# Setting the mean nearest-neighbour distance of In (I4/mmm) by biaxial strain in the (110) plane

At which biaxial strain in the (110) plane does the mean nearest-neighbour distance of In (I4/mmm) reach 3.3012 Å, within 0.0020 Å? Calculations with r2SCAN in the unnamed plane-wave code are used to find out. The available settings are limited to 0, +0.5, +1 and +1.5 %.

We start at 0 %, which gives 3.3118 Å.
Run one used an extreme setting, and its value was too high. That leaves settings on one side only, and +1 % comes next, giving 3.2809 Å.
A straight line through the last two runs reaches the target at about +0.34 %. The nearest available setting is +0.5 %, which gives 3.3020 Å.
That falls within tolerance, which finishes the search in three runs.